Finding the shear strain between [1-100] and [0001] that gives Al4AsP3 (R3m) the mean nearest-neighbour distance we want

Suppose we want the mean nearest-neighbour distance of Al4AsP3 (R3m) to be 2.4239 Å, give or take 0.0010 Å. What shear strain between [1-100] and [0001] is needed? Calculations with BLYP, using SIESTA 5.4.2, will tell us. Each calculation has to use one of the settings listed here: 0, +2.25, +4.5 and +6.75 %.

A first run at +2.25 % returns 2.4312 Å. Too high, then. One run alone does not show the direction, so we also run at +4.5 %, which gives 2.4278 Å.

If we draw a straight line through the last two results, it meets the target at roughly +7.1 %. We therefore run at +6.75 %, the closest available setting, and get 2.4212 Å. The search stops here without a setting that works. For +4.5 % and +6.75 %, which sit side by side among the available settings, the results lie either side of 2.4239 Å but both fall outside the tolerance. The better of the two is +6.75 %, at 2.4212 Å. A straight line between them crosses the target at about +5.8 %.

For reference, here are all of the runs from this example, in the order we made them.

```
strain (%)  mean nearest-neighbour distance (Å)
2.25                                     2.4312
4.5                                      2.4278
6.75                                     2.4212
```